Using r2SCAN in VASP, the mean nearest-neighbour distance is calculated for candidates from a set of 12 crystals with the Heusler structure that contain nickel, one after another, until one reaches 2.626 Å within 0.010 Å. Each candidate's mean atomic mass is known beforehand and appears in the following table.

| candidate | mean atomic mass (u) |
|---|---|
| Al2NiMo | 52 |
| MnNi2Sn | 73 |
| ZrNi2Sn | 82 |
| NiAu2Sn | 143 |
| TiZnNi2 | 58 |
| MgNi2Sb | 66 |
| ZnNi2Pb | 97 |
| Y2NiIr | 107 |
| ZrGaNi2 | 70 |
| Ni2AgGe | 74 |
| Ni2AuSi | 86 |
| Ni2PdSn | 86 |

Among crystals with the Heusler structure that contain nickel, a higher mean atomic mass has mostly gone with a larger mean nearest-neighbour distance in earlier results, and the search makes use of this.

1. The calculation for ZrNi2Sn, the first candidate, gives 2.713 Å.
2. The result lies above the target, so the search turns to ZrGaNi2, whose mean atomic mass of 70 u is lower. Its calculated value is 2.625 Å.

That result is within the tolerance, so this is the crystal that was sought.